For HfSnO4 (P2/c), we want the biaxial strain in the (010) plane that gives a volume per atom of 14.098 Å³ within 0.020 Å³. Calculations with PBE in VASP settle this. The set of possible settings is limited to -3.6, -2.4, -1.2 and 0 %.

At 0 %, the first result is 14.230 Å³. The value so far is too high. Since stretching a crystal usually gives it more volume, the next run uses -2.4 %, which gives 13.944 Å³. A straight line through the last two runs reaches the target at about -1.1 %. The nearest available setting is -1.2 %, which gives 14.091 Å³. This is within the tolerance, so the search ends here.